For 9 crystals of space group P2_1/c, r2SCAN calculations in the unnamed plane-wave code determine the band gap one crystal at a time until one matches 4.266 eV within 0.200 eV. Each candidate comes with a known mean atomic mass, listed below.

```
candidate,mean atomic mass (u)
MgSc2GeO6,28.3
CaMgO4,21.4
TiO2,26.6
Ca2SiO4,24.6
HfS2,80.9
Li2SO4,15.7
La2ScInO6,53.4
WO2,71.9
ZrSe2,83.1
```

For crystals of space group P2_1/c, earlier results link a higher mean atomic mass to a smaller band gap in most cases, and the choice of the next candidate follows this trend.

The search begins with TiO2, which gives 2.697 eV. Since the value is too low, we move to a lower mean atomic mass and calculate Li2SO4 (15.7 u), which yields 6.929 eV. A linear estimate through the last two results gives a mean atomic mass of about 22.6 u for the target. CaMgO4, at 21.4 u, comes closest among those left and yields 4.155 eV. This is the crystal the search looks for, so the search stops.